## Identifying a crystal with the required volume per atom from among crystals that contain indium

Which of 15 crystals that contain indium has a volume per atom of 21.9 Å³, within 0.7 Å³? Candidates are calculated one by one, using PBEsol in VASP.

The following table gives the known mean atomic mass for every candidate.

```
candidate    structure  mean atomic mass (u)
In5BiSb4           R3m                 127.0
InCuO2            P3m1                  52.6
In3AgAs2Te2      P-4m2                 107.2
In2TeS            Ima2                  97.3
GaIn5P6           P3m1                  69.1
Al5InSbN5         P3m1                  36.8
YInCd2O5      P6_3/mmc                  56.5
In5Ag4Sn3           Cm                 113.5
InAuO             Cmme                 109.3
Al3Ga2InN6          P1                  34.9
In3As2P           P3m1                  87.5
In2Ni3Cu3         Pmm2                  74.5
GaIn4As3N2         R3m                  78.2
Al2Ga3InP6          R3                  47.0
ScInN2           P-6m2                  46.9
```

In crystals that contain indium, earlier calculations show the volume per atom tending to be larger when the mean atomic mass is higher. Candidates are chosen with this in mind. Starting with In2Ni3Cu3, the volume per atom comes out at 13.0 Å³. The value falls short of the target. We therefore moved to InAuO, whose mean atomic mass is higher at 109.3 u, and obtained 19.7 Å³. The last two results, joined by a straight line, point to a mean atomic mass of about 120.7 u. In5BiSb4, with 127.0 u, is the closest remaining candidate and gives 35.3 Å³. From the last two results, a linear estimate puts the target at a mean atomic mass of roughly 111.8 u. Among those left, In5Ag4Sn3 is nearest with 113.5 u. It yielded 22.1 Å³. That identifies the crystal sought. The search is complete after four runs.